The task: find the pressure at which CoPd3Si2Ge2 (Pm) has a lattice parameter c of 5.9559 Å, give or take 0.0040 Å. Calculations with LDA, run in VASP, will answer it. You cannot pick any value you like here. Runs are possible at 0, 3, 6 and 9 GPa, and at no other settings.

To begin, a run at 3 GPa yields 6.0019 Å.

So far the value is too high. Since pressure usually shortens the lattice parameters, the next setting should lie on the side this points to, so we try 6 GPa. It gives 5.9783 Å.

From the last two runs, a linear estimate puts the target at roughly 8.8 GPa. We take 9 GPa, the nearest available setting, and obtain 5.9576 Å.

This result is close enough to the target of 5.9559 Å, and the search stops here after three runs.